This entry seeks, among 10 crystals of two elements, one with an effective electron mass of 0.410 mₑ, within 0.040 mₑ. The effective electron mass is calculated for one candidate at a time with PBEsol in CP2K 2026.2. All structures were first relaxed with r2SCAN.

Known values of the minimum direct gap from earlier calculations are collected for all candidates here.

```
candidate        minimum direct gap (eV)
Ga2O3 (P-3m1)                       2.22
Ga2O3 (Pbcn)                        2.47
Ta2O5 (Pbam)                        2.99
Y2O3 (Pbcn)                         4.23
In2O3 (C2/m)                        0.80
TiO2 (fluorite)                     1.79
ZrO2 (fluorite)                     3.75
La2O3 (Pbcn)                        3.83
La2O3 (P-3m1)                       3.84
Y2O3 (P-3m1)                        4.38
```

Within crystals of two elements, earlier results link a larger minimum direct gap to a larger effective electron mass in most cases, which guides the choice of candidates. For Ta2O5, the first candidate, the calculation gives 0.709 mₑ. Too high a value calls for a smaller minimum direct gap. The candidate TiO2, with 1.79 eV, is calculated next and gives 0.673 mₑ. Since the result exceeds the target, In2O3 follows, its minimum direct gap being smaller at 0.80 eV. The result is 0.142 mₑ. After three runs, the search ends without a match. The guiding rule and the values obtained place the minimum direct gap of the wanted crystal between 0.80 eV and 1.79 eV, yet no candidate left untried has a value in this interval. Closest was TiO2, with 0.673 mₑ.